**Finding the strain along [001] under uniaxial stress that gives Ag (fcc) a chosen uniaxial stress**

This search looks for the strain along [001] under uniaxial stress that gives Ag (fcc) a uniaxial stress of -0.8 GPa, to within 0.1 GPa. Each run is a PBE calculation in GPAW 26.7.0. The possible settings are -2, -1, +1 and +2 %. Values between them were not calculated.

At -1 %, the first result is -0.4 GPa.

So far the value was too high. The search moved to -2 % because more stretching needs more tensile stress. This run gave -0.8 GPa. This is within the tolerance, and the search ended.